Biaxial strain in the (0001) plane required for a target strain normal to the plane of Zn7Se3S4 (R3m)

At which biaxial strain in the (0001) plane does the strain normal to the plane of Zn7Se3S4 (R3m) reach -1.4 %, within 0.2 %? Calculations with PBEsol in VASP answer this. Calculations are available only at -2.4, -1.2, +1.2 and +2.4 %.

A first run at -1.2 % yields 0.8 %.
Because a crystal that is stretched in a plane usually gets thinner across it, a value that is too high calls for a move to +1.2 %. That setting gives -0.7 %.
A straight line through the last two runs reaches the target at about +2.3 %. The nearest available setting, +2.4 %, gives -1.5 %.
The target -1.4 % is met within the tolerance, which ends the search after three runs.